**How to find the strain along [0001] under uniaxial stress that gives Ti2AlW2C3 (P3m1) a wanted volume per atom**

At which strain along [0001] under uniaxial stress does the volume per atom of Ti2AlW2C3 (P3m1) reach 11.84 Å³, within 0.01 Å³? We answer this with calculations using PET-OMAD-S in UPET. Runs are available at -2, -1, 0, +1 and +2 % and at no other settings.

A first calculation at +1 % yields 11.78 Å³.

The value so far is too low. We know that stretching a crystal usually gives it more volume, so the next setting to try is +2 %. It gives 11.84 Å³. This lies within the tolerance, so we are done.